**Finding a crystal with the required band gap among crystals of space group Pa-3**

The band gap is to be 2.927 eV, within 0.300 eV, for one of 10 crystals of space group Pa-3. Candidates are calculated singly with HSE06, using the unnamed code. The geometries used here come from relaxations with PBEsol. Each candidate's mean atomic mass is already available and is listed here.

```
candidate	mean atomic mass (u)
ScHO2	19.49
WO2	71.95
GeO2	34.88
PdSe2	88.12
LuHO2	51.99
TlHO2	59.35
AlHO2	15.00
InHO2	36.96
PdTe2	120.54
RuO2	44.36
```

We are guided by earlier results for crystals of space group Pa-3: where the mean atomic mass is higher, the band gap is mostly smaller.

The first candidate is WO2. Its band gap comes out at 0.000 eV.

Too low. We therefore take RuO2, whose mean atomic mass is lower (44.36 u), and obtain 0.000 eV.

Since the value falls short of the target, we choose a lower mean atomic mass: AlHO2 (15.00 u), which gives 7.311 eV.

A linear estimate from the last two results gives a mean atomic mass of roughly 32.61 u. The closest remaining candidate is GeO2, at 34.88 u, which gives 2.893 eV.

Result: GeO2 gives 2.893 eV, which meets the target. Four runs were needed in all.